Sought is the one among 10 crystals of space group Cmmm whose maximum atomic spin moment equals 1.28 μB within 0.08 μB. Each candidate is calculated in turn with PBE using GPAW. All calculations use structures relaxed beforehand with PBEsol. Listed below is the density of states near the Fermi level for each candidate, as found in earlier calculations.

```
candidate  DOS within 0.2 eV of the Fermi level (states/eV per atom)
MnZn3                                                          0.604
CoW5                                                           0.871
Co2NiPt                                                        1.060
InCo2Ni                                                        1.508
CoPb3S4                                                        0.542
MoTeO4                                                         0.265
NbRuO4                                                         0.673
FePb3S4                                                        0.447
FeCo2Sn3                                                       1.010
MnCu3                                                          0.460
```

Among crystals of space group Cmmm, a higher density of states near the Fermi level has mostly gone with a smaller maximum atomic spin moment in earlier results, and the search uses this as a guide.

Starting with Co2NiPt, the calculation gives 1.73 μB.

Since the result is too high, the next candidate has a higher density of states near the Fermi level. InCo2Ni, with 1.508 states/eV per atom, gives 1.20 μB.

This is the crystal that was looked for, and the search ends here.